We seek a crystal with a band gap of 3.73 eV, within 0.10 eV, among 11 crystals that contain sodium. Each candidate is calculated in turn with LDA, using Elk. The geometries used here come from an earlier relaxation with PBE. The candidates and their known mean atomic masses are listed below.

```
candidate             mean atomic mass (u)
NaLuO2 (R-3m)                         57.5
NaAuTe (P6_3/mmc)                    115.9
NaHF2 (R-3m)                          15.5
NaLiTiCu2Se4 (P-42m)                  57.9
NaLaO2 (R-3m)                         48.5
NaLi3TiSe4 (P-43m)                    45.3
NaSrP (P-62m)                         47.2
NaAgSn (P6_3/mmc)                     83.2
NaAgHI (P4mm)                         64.7
KNaNbSbO6 (F-43m)                     37.3
Na3I2Cl (P-3m1)                       59.7
```

For crystals that contain sodium, the band gap has mostly decreased as the mean atomic mass increased in earlier results. The choice of the next candidate follows this pattern.

The calculation begins with Na3I2Cl and yields 2.96 eV.

Since the result is too low, a candidate with a lower mean atomic mass is chosen. NaLaO2 has a mean atomic mass of 48.5 u and gives 3.70 eV.

This crystal meets the target of 3.73 eV within the tolerance. Two runs were needed in total.